The electron affinity of films that contain oxygen: finding a match to a target

One at a time, 14 films that contain oxygen are calculated with HSE06@PBE in GPAW 26.7.0 until one has an electron affinity of 4.81 eV, within 0.10 eV. These calculations use structures previously relaxed with PBEsol.

Earlier calculations supply the following values of band gap:

\begin{tabular}{lrrr}
\hline
candidate & crystal structure & film & band gap (eV) \\
\hline
ZnO(100) & P4\_2/mnm & 8.3 Å & 2.88 \\
ZrSi3O8(010) & Cmmm & 9.5 Å & 4.49 \\
TaBiO4(110) & I4\_1/amd & 5.3 Å & 4.62 \\
Mg2As2O7(110) & C2/m & 5.1 Å & 5.32 \\
Al2O3(0001) & – & 9 Å, Al at the surface & 6.53 \\
HfO2(010) & P2\_12\_12 & 10.3 Å & 3.89 \\
Si2SO3(0001) & – & 7 Å, S at the surface & 4.20 \\
BaTaSbO6(11-20) & P312 & 8.1 Å & 4.18 \\
In2O3(0001) & R-3c & 14.5 Å & 2.68 \\
AlAgO2(11-20) & R-3m & 5.8 Å & 2.84 \\
SiGeO4(001) & P2\_1 & 14.0 Å & 4.60 \\
ZrO2(100) & Pca2\_1 & 10.5 Å & 5.45 \\
La2O3(0001) & P-3m1 & 6.0 Å & 5.43 \\
MgO(11-20) & P6\_3/mmc & 10.5 Å & 4.63 \\
\hline
\end{tabular}

In earlier results for films that contain oxygen, band gap and electron affinity mostly move in opposite directions, a larger band gap coming with lower values of electron affinity. The next candidate is chosen accordingly.

The first result, for Mg2As2O7(110), is 3.75 eV. The value is too low, so Si2SO3(0001) is tried next for its smaller band gap of 4.20 eV. It gives 3.78 eV. That is too low, so a crystal with a smaller band gap comes next: ZnO(100), with 2.88 eV. It gives 4.28 eV. Too low. Moving to a smaller band gap, the next candidate is In2O3(0001) (2.68 eV), which yields 4.86 eV. This is the crystal that was looked for, and the search ends.